This brief records a search for the pressure that brings the Poisson's ratio of Rh (fcc) to 0.256, to within 0.001, using PBEsol as implemented in Quantum ESPRESSO 7.5. Calculations are available only at the following settings: 0, 5, 10, 15 and 20 GPa.

The search begins at 0 GPa, which gives 0.254. An extreme setting was used for the first run, and the resulting value fell short of the target. The remaining settings all lie on one side of it. Of these, 10 GPa came next and gave 0.264.

Since the target falls between the values at 0 GPa and 10 GPa, the next run is made at 5 GPa, between them, and yields 0.259. Although the target of 0.256 lies between the results for the neighbouring settings 0 GPa and 5 GPa, neither is within the tolerance. The closest result belongs to 0 GPa, namely 0.254. By linear interpolation, the target would be reached at approximately 2.0 GPa.